This search looks for the pressure that brings the lattice parameter c of Si5Ge4C3 (P3m1) to 17.572 Å, to within 0.010 Å, using PBE+D3(BJ) calculations in VASP. The set of permitted settings is limited to 0, 2, 4 and 6 GPa.

The first run, at 0 GPa, gives 17.652 Å. The result is too high, and because pressure usually shortens the lattice parameters, the search moves to 4 GPa. This run gives 17.508 Å.

The linear estimate from the last two runs is about 2.2 GPa. The run at 2 GPa, the closest available setting, gives 17.575 Å. This is within the tolerance of the target, and the search ends after three runs.

The following table records every run in the sequence in which it was carried out.

```json
[
  {"pressure (GPa)": 0, "c (Å)": 17.652},
  {"pressure (GPa)": 4, "c (Å)": 17.508},
  {"pressure (GPa)": 2, "c (Å)": 17.575}
]
```